At which biaxial strain in the (001) plane does the strain normal to the plane of ZrTi6N7 (C2/m) reach 1.11 %, to within 0.10 %? Calculations with r2SCAN in VASP answer the question. The available runs cover -1.6, -0.8, +0.8 and +1.6 % and nothing in between.

At +0.8 %, the first calculation yields -0.50 %. It is known that a crystal that is stretched in a plane usually gets thinner across it. With the current value too low, the search moves to -1.6 % and obtains 1.05 %. With the target reached within the tolerance, no further runs are needed. In total the search took two runs.